Which of the 9 crystals of space group Pmm2 that contain tin has a bulk modulus of 87 GPa, give or take 2 GPa? I checked one candidate at a time with PET-MAD-S 1.6 calculations in UPET 0.3.1. Earlier calculations already give the volume per atom of every candidate, listed below.

\begin{tabular}{lr}
\hline
candidate & volume per atom (Å³) \\
\hline
Si3SnC4 & 11.646 \\
Si5Ge8Sn3 & 23.981 \\
GaAg6Sn & 17.931 \\
Ag3Pd3Sn2 & 17.305 \\
Ag3Au3Sn2 & 19.553 \\
GeSn2Pb & 33.882 \\
Cu2AuPdSn4 & 20.188 \\
CuAg5Sn2 & 18.088 \\
GaCu6Sn & 13.079 \\
\hline
\end{tabular}

Among crystals of space group Pmm2 that contain tin, a larger volume per atom has mostly gone with a lower bulk modulus in earlier results. That steered which candidate I picked next. Ag3Pd3Sn2 came first and gave 107 GPa. Too high, so I picked Ag3Au3Sn2, whose volume per atom of 19.553 Å³ is larger. Its result was 86 GPa. That puts it within the tolerance, so I stopped the search with this crystal.